The question is at what pressure the density of TaReSe4 (P-6m2) equals 9.531 g/cm³, give or take 0.010 g/cm³. Each run is a PBE+D3(BJ) calculation in GPAW. The available settings are 0, 0.5, 1 and 1.5 GPa, and no others.

A first run at 0 GPa comes out at 9.332 g/cm³.

So far the result is too low. We know that pressure raises the density. That points to 1 GPa, which gives 9.528 g/cm³.

Close enough to the target of 9.531 g/cm³. The search ends after two runs.